Tuning the mean nearest-neighbour distance of CdO (zinc blende) by thickness of a film with (110) faces

Question: at which thickness of a film with (110) faces does the mean nearest-neighbour distance of CdO (zinc blende) reach 2.1708 Å, within 0.0040 Å? Calculations with PBE in GPAW 26.7.0 are used to answer it. Runs are available only at 3.6, 7.3, 10.9 and 14.6 Å.

The first run, at 3.6 Å, gives 2.0931 Å.

Too low at the extreme setting means every candidate left lies on one side of it. The next run uses 10.9 Å and returns 2.1686 Å. With 2.1686 Å at 10.9 Å, the target is reached in two runs.